# Adjustment of the minimum direct gap of Sr2ZrSnO6 (C2/m) by biaxial strain in the (001) plane

At which biaxial strain in the (001) plane does the minimum direct gap of Sr2ZrSnO6 (C2/m) come to 3.73 eV, to within 0.01 eV? Calculations with PBE in Quantum ESPRESSO are used to answer this. Calculations are available only at the following settings: -0.75, 0, +0.75 and +1.5 %.

The first run, at -0.75 %, gives 3.81 eV. At the extreme setting used first, the value was too high. This leaves only the settings on one side to be tried. The run at +0.75 % gives 3.65 eV. Linear estimation from the two latest results suggests a setting of about 0.00 %. The nearest one available, 0 %, returns 3.73 eV. This value meets the target of 3.73 eV within the tolerance, which concludes the search.